Which of these 11 crystals of space group Pm-3m has a volume per atom of 12.96 Å³, give or take 0.70 Å³? We go through them one by one, computing the volume per atom with MACE-MPA-0 in MACE. The table below gives the mean atomic mass, which we already have for each candidate.

| candidate | mean atomic mass (u) |
|---|---|
| Sr3SbN | 79.73 |
| MnCd3O4 | 57.02 |
| Y3AlO | 61.94 |
| Ge3PbTe4 | 116.94 |
| Ba3SbN | 109.55 |
| Ca3SbN | 51.20 |
| DyRh3C | 96.65 |
| Li8S3O | 13.97 |
| Cr3GaN | 47.94 |
| MgSn3Se4 | 87.04 |
| Ca3ZnO | 40.32 |

So, going by earlier results for crystals of space group Pm-3m, a higher mean atomic mass mostly means a larger volume per atom, and that is how the candidate is chosen. Our first pick is Ca3SbN. It comes out at 23.07 Å³. The value lies above the target. A crystal with a lower mean atomic mass should help, so Li8S3O (13.97 u) is next, giving 13.65 Å³. So the search stops here, since this crystal is the one we were after, found after two runs.